Which strain along [100] under uniaxial stress brings the density of Sr2ScNbO6 (I4/m) to a set value?

You vary the strain along [100] under uniaxial stress for Sr2ScNbO6 (I4/m) until its density comes to 5.14 g/cm³ within 0.01 g/cm³. The calculations run in MACE 0.3.16 with MACE-MPA-0+D3(BJ). Only the settings -1.5, 0, +1.5 and +3 % are available for runs.

Run one uses +3 % and returns 5.03 g/cm³. The current value is too low. From physics we know that stretching a crystal usually lowers its density, so +1.5 % is the sensible next choice. It yields 5.07 g/cm³.

The last two runs, joined by a straight line, suggest about -1.1 %. The closest available choice is -1.5 %, and it yields 5.15 g/cm³. That meets the target within the tolerance. The search ends here, after three runs.

For reference, the table below repeats each run from this section in the order in which it was performed.

```
strain (%)  density (g/cm³)
3                      5.03
1.5                    5.07
-1.5                   5.15
```